The question now is which of 12 crystals that contain sulfur has a band gap of 2.79 eV, to within 0.10 eV. I calculate the band gap with PBEsol+D3(BJ) in GPAW 26.7.0, one candidate at a time. I should add that the structures themselves were relaxed earlier with PBEsol, not with the method used for these values. Each candidate comes with a known mean atomic mass, given in this table.

```
candidate       structure  mean atomic mass (u)
MgS             rock salt                  28.2
Be4SeS3             P-43m                  26.4
MgZnSeS              P3m1                  50.2
ZnS           zinc blende                  48.7
SiGeSn2Se4S4           C2                  65.2
AlGaIn2S6              R3                  51.9
Cu2SnS3                Cc                  57.0
Cd4SeS3             P-43m                  78.1
Hg10TeSe8S             Cm                 139.9
Rb4GeS4             P-43m                  60.3
Cu6TeSeS4            P3m1                  59.7
Cu2SnS3                Cm                  57.0
```

Earlier results tell me that, for crystals that contain sulfur, the band gap mostly goes down when the mean atomic mass goes up. This guides which candidate I try next.

To begin, I calculate MgZnSeS and obtain a band gap of 1.92 eV.

The value falls short, so I look for a lower mean atomic mass and pick Be4SeS3, at 26.4 u. Its result is 3.75 eV.

A linear estimate from the last two runs gives a mean atomic mass of about 38.9 u. The closest candidate still available is ZnS, at 48.7 u, and it comes out at 2.08 eV.

From a linear estimate based on the last two results, the target should lie near a mean atomic mass of 39.2 u. The closest remaining candidate is MgS (28.2 u). It gives 2.74 eV.

That is within the tolerance, so this is the crystal I was looking for.